# Tuning the strain normal to the plane of V5CN4 (R-3m) by biaxial strain in the (11-20) plane

The question here is at which biaxial strain in the (11-20) plane the strain normal to the plane of V5CN4 (R-3m) comes within 0.20 % of -0.89 %. I answered it with PET-OMAD-S calculations in UPET 0.3.1. Calculations are possible at -2, -1, +1 and +2 % only, and at no other setting.

A first calculation at -2 % gives 1.87 %.

The current value is too high. From physics, a crystal that is stretched in a plane usually gets thinner across it. The next setting is therefore +1 %, and there the value is -0.81 %.

The result meets the target of -0.89 % within the tolerance, so the search ends after two runs.